The task is to find the share of As replaced by P at which the shear modulus of YAs (rock salt) reaches 58.6 GPa, within 0.4 GPa. PBEsol calculations in VASP provide the answer. We can run calculations only at 0, 25, 50, 75 and 100 %.

We start at 25 % and obtain 56.8 GPa.

The value falls short of the target. A single run gives no direction, so we try 50 % next and get 58.6 GPa. That result meets the tolerance, and the search ends after two runs.